Which strain along [0001] under uniaxial stress gives Ag6TeSe5 (P3m1) the volume per atom we want?

I want the volume per atom of Ag6TeSe5 (P3m1) to come to 24.751 Å³, within 0.010 Å³, and I search for the strain along [0001] under uniaxial stress that achieves this with PBEsol calculations in VASP 6.6.1. You can choose among -1.5, -0.75, 0, +0.75 and +1.5 %, since these are the settings at which runs can be done.

At +0.75 %, the first result is 24.950 Å³. With the value too high, I look at what we know: stretching a crystal usually gives it more volume. This points me to −0.75 %, and that run gives 24.809 Å³. The linear estimate from the last two runs is about −1.37 %. I use −1.5 %, the nearest available setting, which gives 24.744 Å³. That is close enough to 24.751 Å³, and the search ends.